**The band gap across crystals that contain barium and how to hit a target**

Which of 13 crystals that contain barium has a band gap of 1.9 eV, within 0.2 eV? We calculate the band gap for one candidate at a time with revPBE in GPAW. The crystal structures had been relaxed beforehand with PBE.

We already know the mean atomic mass of each candidate, collected in the table below.

<table>
<tr><th>candidate</th><th>mean atomic mass (u)</th></tr>
<tr><td>BaCaZr2O6 (P4/mmm)</td><td>45.59</td></tr>
<tr><td>BaMgC2O6 (R-3m)</td><td>28.17</td></tr>
<tr><td>BaTiSnPbO6 (Aem2)</td><td>60.71</td></tr>
<tr><td>BaSrMg4Sb4 (P-3m1)</td><td>80.92</td></tr>
<tr><td>BaSrZr2O6 (P4/mmm)</td><td>50.34</td></tr>
<tr><td>Ba2TiPbO6 (P4mm)</td><td>62.57</td></tr>
<tr><td>Ba3Mg2Hf3As10 (Amm2)</td><td>96.96</td></tr>
<tr><td>BaSnF6 (R-3)</td><td>46.25</td></tr>
<tr><td>BaTiO3 (cubic perovskite)</td><td>46.64</td></tr>
<tr><td>Ba3HfSn2O9 (Cmmm)</td><td>64.79</td></tr>
<tr><td>BaZrAl4Au4 (P4mm)</td><td>112.44</td></tr>
<tr><td>Ba3Ti2SnO9 (Cm)</td><td>51.36</td></tr>
<tr><td>BaZnCd2O4 (P4/mmm)</td><td>61.44</td></tr>
</table>

For crystals that contain barium, a higher mean atomic mass has mostly gone along with a smaller band gap in earlier results. That trend guides which candidate to try.

Our first calculation, for Ba3Mg2Hf3As10, yields 0.0 eV. The value falls short, so we move to Ba3HfSn2O9, with a lower mean atomic mass of 64.79 u, and obtain 1.9 eV. This crystal fits the target of 1.9 eV, which ends the search.